The mean nearest-neighbour distance of W4TeSe7 (Cm) depends on the biaxial strain in the (100) plane. We look for the biaxial strain in the (100) plane at which it equals 2.551 Å, within 0.001 Å. All runs use PET-OMat-S+D3(BJ) in UPET. Only the settings -2.4, -1.2, 0, +1.2 and +2.4 % are available for the calculations.

A first calculation at −2.4 % yields 2.539 Å. We have a value that is too low. It is known that stretching a crystal usually moves its atoms apart. That points the search toward 0 %. With 0 % we obtain 2.551 Å. The value matches the target within the tolerance. The search is complete after two runs.